The task is to find the thickness of a film with (100) faces at which Sc4InN5 (C2/m) has a mean nearest-neighbour distance of 2.149 Å. A deviation of 0.007 Å is allowed. Each run is a calculation with r2SCAN+D3(BJ), done in the unnamed plane-wave code. Only the following settings can be computed: 4.6, 9.2, 13.8 and 18.4 Å.

We start at 13.8 Å. The result is 2.126 Å. We are too low, but one run cannot show the way. The next run is at 18.4 Å. It gives 2.150 Å. The target of 2.149 Å is reached within the tolerance. The search ends after two runs.